Question: which of the 10 films that contain nitrogen has an ionisation energy of 7.24 eV, within 0.10 eV? I calculate the ionisation energy with HSE06 in VASP, one candidate at a time. Table of band gap for the candidates, taken from earlier calculations:

| candidate | crystal structure | film | band gap (eV) |
|---|---|---|---|
| SiGeN2O(010) | Cc | 5.6 Å | 3.5 |
| CdCN2(11-20) | R-3m | 15.9 Å | 3.3 |
| Sr2NF(001) | Fd-3m | 13.2 Å | 1.7 |
| Ba3ZnN2O(110) | P4/mmm | 14.4 Å | 1.3 |
| MgCN2(11-20) | P6_3/mmc | 8.1 Å | 4.3 |
| TaNO(110) | P2_1/c | 7.0 Å | 2.9 |
| ZrZnN2(11-20) | P3m1 | 9.8 Å | 3.3 |
| Ba2ZnAsN(010) | P2_1/m | 8.3 Å | 1.3 |
| CdSiN2(010) | Pna2_1 | 16.7 Å | 2.7 |
| Mg3BN3(110) | P4/mmm | 6.5 Å | 1.6 |

For films that contain nitrogen, earlier results suggest that the ionisation energy is mostly higher where the band gap is larger. I pick candidates on that basis. The first crystal I calculate is CdSiN2(010), with an ionisation energy of 6.21 eV. The result is too low. Next is SiGeN2O(010), with a band gap of 3.5 eV, which is larger. It gives 7.18 eV. It matches 7.24 eV within the tolerance, so this is the crystal I wanted.